We had 12 crystals of four elements and wanted one with an effective electron mass of 0.30 mₑ, give or take 0.02 mₑ. Each candidate took its own PBEsol calculation in VASP, one after the other. Before any of this, the crystal structures had been relaxed with PBE. From earlier calculations we already had the band gap of each candidate, listed below.

```
candidate    structure  band gap (eV)
Ba7CaHf8O24      Pm-3m            3.4
CsCa2Nb3O10     P4/mmm            1.5
Y2In3BN6            Cm            0.4
LiZr2BiO6       P4/mmm            1.7
ScZnInO4           R3m            1.7
MgZnSi4O10        Amm2            3.6
Cs5AgSe2S           Cm            0.8
BiSbTe2S          C2/m            0.4
MgZrTa2O8           Cm            3.2
Zn2Al3GaO8          Cm            2.1
La2ScAlO6       P4/mmm            2.8
BaSr2Zr3O9       P-3m1            3.2
```

Among crystals of four elements, earlier results showed a larger band gap mostly going with a larger effective electron mass, and that guided which candidate we picked.

The first candidate was MgZrTa2O8, and its effective electron mass came out as 1.42 mₑ. With the result above the target, we chose Y2In3BN6, which had a smaller band gap at 0.4 eV, and got 0.15 mₑ. Going by a straight line through the two latest results, we wanted a band gap near 0.7 eV. That pointed to Cs5AgSe2S, with 0.8 eV, which gave 0.31 mₑ. So this was the crystal we had been looking for.